Crystals of space group I-4: looking for a suitable elastic constant C33

Among 16 crystals of space group I-4, the aim was to find one whose elastic constant C33 is 85 GPa, give or take 10 GPa. Each candidate was calculated in turn with MACE-MPA-0+D3(BJ), using MACE 0.3.16. From earlier calculations, the volume per atom of each candidate is as follows:

```
candidate   volume per atom (Å³)
GaCu2BS4                   15.99
Hf2SiGeO8                  10.09
Zr2SiPbO8                  11.33
KLaAu4O8                   14.31
CaCu2GeTe4                 30.05
CsLaAu4O8                  15.16
Mg2SiGeN4                  11.18
HfGe2SnO8                  10.46
Al4InSb4P                  27.61
Sr2SiGeN4                  13.50
Be2SiGeP4                  16.56
SnCO4                      12.82
Al2CuAgSe4                 22.83
GaInCdSe4                  27.04
Sc2TaNbO8                  11.02
ErYV2O8                    11.99
```

Among crystals of space group I-4, a larger volume per atom usually goes with a lower elastic constant C33, at least in earlier results. That steered which candidates I picked.

The search began with Zr2SiPbO8, giving 286 GPa.

Too high, so I moved to a crystal with a larger volume per atom, namely GaInCdSe4 (27.04 Å³), which gave 52 GPa.

A linear estimate from the last two points suggests a volume per atom of roughly 24.82 Å³. The closest remaining candidate is Al2CuAgSe4 at 22.83 Å³, which gave 77 GPa.

So this is the crystal in question, and the search ended after three runs.